The target is an elastic constant C33 of 407.62 GPa for ScGaN2 (R-3m). A deviation of up to 3.00 GPa is acceptable. We change the biaxial strain in the (0001) plane and calculate with PBEsol in Quantum ESPRESSO. Keep in mind that only a few settings are available. They are -1, 0, +1 and +2 %.

The first run is at 0 %. It gives 428.90 GPa. The result is above the target. We do not yet know the direction to move. We try +1 % and get 406.31 GPa. We have hit the target within the tolerance. The search is over. We can also estimate the exact setting. Interpolating between the runs, exactly 407.62 GPa is reached at about +0.94 %.